### The band gap across crystals that contain oxygen and how to hit a target

To find which of 15 crystals that contain oxygen has a band gap of 1.53 eV within 0.20 eV, we run PBEsol calculations in GPAW, one candidate at a time.

Earlier calculations give the formation energy of each candidate, as listed below.

```
candidate            formation energy (eV/atom)
Ba3Ti2SnO9 (P4/mmm)                      -2.885
Hf3SnO8 (Immm)                           -3.052
HfTi2VO8 (Cmm2)                          -2.960
MgO (rock salt)                          -2.768
InBiTeO (P4/nmm)                         -0.522
HfWO5 (Cm)                               -2.635
LaFe2BiO6 (P4/mmm)                       -1.778
LuTaO4 (P2/c)                            -3.270
MgHg3O4 (Pm)                             -0.831
HfTi3O8 (P2/m)                           -3.167
LuYO3 (Cm)                               -3.573
Bi2O3 (Fdd2)                             -1.167
Mg3ZnO4 (Cmmm)                           -2.420
Mg4CdO5 (Immm)                           -2.373
RbInCu2O4 (Amm2)                         -0.722
```

Among crystals that contain oxygen, earlier results indicate that the formation energy and the band gap tend to move in opposite directions. This is used to guide the choice.

1. The search opens with InBiTeO, and its band gap is 0.00 eV.
2. The value falls short, so we move to Bi2O3, with a lower formation energy of -1.167 eV/atom, and obtain 1.56 eV.

That makes it the crystal the search was after, and it ends after two runs.